# Screening crystals of space group Cc for a chosen band gap

Among 16 crystals of space group Cc, we are looking for one with a band gap of 0.4 eV, within 0.1 eV. We compute the band gap for one crystal after another, using PBEsol in VASP. The mean atomic mass is known for each crystal on the list:

```
candidate   mean atomic mass (u)
Cd3TeSeS                    96.0
Al2Te3                      87.4
Si2Ge3Sn                    65.5
Li2CS2O                     17.7
BaPCl                       67.9
TiMoN2                      43.0
Al3AsP2                     36.3
BeCd2Se3                    78.5
HfSiGeN4                    47.9
AlGaS3                      38.6
Ga3As2P                     65.0
AlB2N3                      15.1
GaCuTeS                     73.2
Na2In2GeS6                  49.1
HfSi3Ge2N8                  37.1
Al3Sb2As                    66.6
```

For crystals of space group Cc, earlier results suggest that a higher mean atomic mass mostly goes with a smaller band gap. That tells us which candidate to try.

The first candidate is BaPCl, which gives 0.6 eV.

The result exceeds the target. The next choice, GaCuTeS, has a higher mean atomic mass of 73.2 u and gives 0.6 eV.

Too high. BeCd2Se3, whose mean atomic mass is 78.5 u, is higher in mean atomic mass and gives 1.3 eV.

That went the wrong way: BeCd2Se3 took us away from the target. The mean atomic mass is only a rough guide. Since the value is too high, we move to a higher mean atomic mass and calculate Cd3TeSeS (96.0 u), which yields 0.4 eV.

This is the one, so we stop the search here.